This search looks for the biaxial strain in the (11-20) plane that gives MgZn2CdO4 (P3m1) a density of 5.149 g/cm³ ± 0.006 g/cm³. The runs are made with PBE in Quantum ESPRESSO. Results can be obtained at 0, +0.75, +1.5 and +2.25 % only.

The search starts at +1.5 %. The result is 5.072 g/cm³.

So far the value is too low. It is known that stretching a crystal usually lowers its density. This points to 0 % as the next setting. The result is 5.147 g/cm³. This lies within the tolerance. The search ends after two runs.